## A target minimum direct gap among crystals that contain gallium

We search 9 crystals that contain gallium for a minimum direct gap of 2.014 eV. The tolerance is 0.080 eV. Candidates are calculated one at a time with LAK in VASP 6.6.1. The crystal structures were relaxed beforehand with r2SCAN. We already know the mean atomic mass of every candidate. It is listed below:

```json
[
  {"candidate": "AlGaIn2Sb2As2", "structure": "Cm", "mean atomic mass (u)": 90},
  {"candidate": "SrGaSiH", "structure": "P3m1", "mean atomic mass (u)": 47},
  {"candidate": "Sc4GaN5", "structure": "I4/m", "mean atomic mass (u)": 32},
  {"candidate": "GaInTe2", "structure": "I4/mcm", "mean atomic mass (u)": 110},
  {"candidate": "Al2GaAs2P", "structure": "P3m1", "mean atomic mass (u)": 51},
  {"candidate": "Al3GaInP5", "structure": "R3m", "mean atomic mass (u)": 42},
  {"candidate": "Ga7InN8", "structure": "Cmmm", "mean atomic mass (u)": 45},
  {"candidate": "Ga2Se3", "structure": "C2/m", "mean atomic mass (u)": 75},
  {"candidate": "Al4GaAs5", "structure": "I-4", "mean atomic mass (u)": 55}
]
```

Earlier results for crystals that contain gallium show a trend. Those with a higher mean atomic mass mostly have a smaller minimum direct gap. We use this to guide the choice.

The first candidate is SrGaSiH. Its minimum direct gap comes out as 1.674 eV. The last result is too low. So the next candidate has a lower mean atomic mass: Sc4GaN5, at 32 u. It gives 1.962 eV. This is the crystal we were looking for. Its result matches the target, 2.014 eV.